Question: at what strain along [001] under uniaxial stress is the minimum direct gap of ZrO2 (I4_1/amd) equal to 6.79 eV, within 0.01 eV? Method: PBE0@PBE calculations with GPAW. The structures themselves were relaxed with PBEsol, not with the method used for the values. Keep in mind that runs can be done at -2.25, -1.5, -0.75 and 0 % and nowhere in between.

Start with 0 %: the result is 6.85 eV.

The first result, taken at an end of the range, was too high. That leaves settings on one side only, so we go on with -0.75 %, which yields 6.82 eV.

Draw a straight line through the last two results: it hits the target near -1.50 %. The nearest setting we can use is -1.5 %, and it gives 6.79 eV.

That is close enough to the target of 6.79 eV, and we are done after three runs.